# Search for the biaxial strain in the (001) plane at which AlGaIn2N4 (Pc) reaches a target mean nearest-neighbour distance

The target is a mean nearest-neighbour distance of 1.9618 Å for AlGaIn2N4 (Pc), with an accepted deviation of 0.0010 Å. The required biaxial strain in the (001) plane is found from a series of PET-OMat-S+D3(BJ) calculations in UPET. No setting other than -1.6, -0.8, 0, +0.8 and +1.6 % can be used in a run.

At 0 %, a value of 1.9794 Å is obtained in the first run. The next setting is −0.8 %, since the value so far is too high and stretching a crystal usually moves its atoms apart. The run with −0.8 % returns 1.9710 Å. A linear estimate places the target at about −1.68 %. Since −1.6 % is the nearest setting available, the next run is made there, with a result of 1.9624 Å. At −1.6 %, the calculated value of 1.9624 Å is sufficiently close to the target, so no further runs are needed.